This entry tracks a search for the strain along [010] under uniaxial stress that brings the band gap of GeSn3O8 (C2/m) to 3.057 eV, within 0.010 eV, using GLLB-SC calculations in GPAW. The geometries used here come from an earlier relaxation with PBEsol, not with the method that produced the tabulated values. Bear in mind that we can only look at -2.4, -1.6, -0.8 and 0 %, since those are the settings for which runs can be done here.

The search begins at 0 %, which gives 2.913 eV.

The first run sat at one end of the available settings and its value came out too low. That leaves only the settings on one side, so the next run uses -1.6 %, which gives 3.064 eV.

This is within the tolerance of the target, so the search stops here after two runs.

An interpolation between the runs puts the point where the value equals 3.057 eV at about -1.526 %.